# Finding the pressure at which In7Cu2Ag2Au (P2) reaches a target mean nearest-neighbour distance

The aim here is to find the pressure at which the mean nearest-neighbour distance of In7Cu2Ag2Au (P2) equals 2.75 Å to within 0.01 Å. The calculations use PBEsol as implemented in VASP. Calculations are available only at 0, 2, 4 and 6 GPa.

At 0 GPa, the starting point, the value is 2.77 Å. It is known that pressure usually brings the atoms closer together. Given a result that is too high, the search continued with 4 GPa, which gave 2.73 Å. A straight line through the previous two results crosses the target at about 2.0 GPa. Taking the nearest available setting, 2 GPa, yields 2.75 Å. The result is close enough to 2.75 Å to lie within the tolerance, so the search stops here.